Which of the crystals that contain nitrogen has the density we need

I went looking among 13 crystals that contain nitrogen for one with a density of 3.933 g/cm³ (tolerance 0.200 g/cm³), running the unnamed code with r2SCAN on one candidate after another. These are the candidates, each with its known mean atomic mass:

| candidate | mean atomic mass (u) |
|---|---|
| TaWN2 (P-6) | 98.2 |
| K2HN (R3m) | 23.3 |
| Zr2Ti3MoN6 (Cm) | 42.2 |
| NbVN2 (P3m1) | 43.0 |
| Ca3ZrHf2N6 (C2/m) | 54.4 |
| Y3Sc2AlN6 (C2/m) | 39.0 |
| TiSiN2O (Cc) | 24.0 |
| Mo2AlN (P6_3/mmc) | 58.2 |
| La4N3F3 (P2/m) | 65.5 |
| Al2InN3 (P6_3mc) | 35.1 |
| AsNO (I2_12_12_1) | 35.0 |
| AlGaPN (R3m) | 35.4 |
| Al2InN3 (P-3m1) | 35.1 |

From what we already know about crystals that contain nitrogen, a higher density usually comes with a higher mean atomic mass. That guided the next pick. For Y3Sc2AlN6, my first calculation, I got 5.126 g/cm³. The result exceeded the target, and a candidate with a lower mean atomic mass was chosen, AsNO at 35.0 u. This gave 3.926 g/cm³. That makes this the crystal I was after, matching 3.933 g/cm³ closely enough.